The aim of this search is to find the share of Al replaced by B at which the mean nearest-neighbour distance of AlP (zinc blende) reaches 2.123 Å, within 0.020 Å. Each run is an r2SCAN calculation in the unnamed plane-wave code. Only the settings 0, 25, 50, 75 and 100 % can be computed.

The first run, at 100 %, gives 1.964 Å.

Because the first run was made at an extreme setting and came out too low, every remaining choice lies on one side of it. The workflow therefore moves to 50 %, and this run returns 2.122 Å.

With this result inside the tolerance, the workflow stops, having used two runs in total.